We search for the pressure that brings the volume per atom of NaS (P6_3/mmc) to 19.54 Å³, with a tolerance of 0.20 Å³. Each run uses SevenNet-l3i5 in SevenNet. Only the settings 0, 2, 4 and 6 GPa are available for runs.

At 0 GPa, the first calculation yields 22.70 Å³. The value so far is too high. Since pressure lowers the volume per atom, the next run uses 4 GPa. It gives 19.90 Å³. The last step went the right way but not far enough. The next run, at 6 GPa, gives 19.11 Å³. Between the neighbouring settings 4 GPa and 6 GPa the result passes the target of 19.54 Å³, yet neither falls within the tolerance. The closer one is 4 GPa, at 19.90 Å³. By linear interpolation the target would be reached at about 4.9 GPa.